Finding a crystal with a chosen band gap among crystals of space group Imm2

Which of 13 crystals of space group Imm2 has a band gap of 1.079 eV, within 0.080 eV? I calculate the band gap candidate by candidate with TASK in VASP. The crystal structures were relaxed beforehand with r2SCAN. Known beforehand is the mean atomic mass of each candidate, as listed here:

\begin{tabular}{lr}
\hline
candidate & mean atomic mass (u) \\
\hline
ZnCdHgSe3 & 102.55 \\
AlGaCu2O4 & 35.97 \\
GaIn4Sb2P3 & 86.54 \\
ZnCdHgS3 & 79.09 \\
BaSrRu2O6 & 52.31 \\
Ga2S3 & 47.13 \\
NaLi2Lu3Rh3Sb3 & 102.98 \\
Ga2Se2S & 65.89 \\
Ga2InAs3 & 79.84 \\
In2Se2S & 83.93 \\
Ga2Te3 & 104.45 \\
Na2LiLu3Rh3Sb3 & 104.32 \\
Ga2InN3 & 49.38 \\
\hline
\end{tabular}

In earlier results for crystals of space group Imm2, the ones with a higher mean atomic mass have mostly shown a smaller band gap. This guides which candidate I try next.

1. For the first candidate, ZnCdHgSe3, the result is 1.207 eV.
2. The value is above the target. I move to Ga2Te3, whose mean atomic mass is higher (104.45 u), and obtain 1.027 eV.

This is the crystal sought. The search is complete.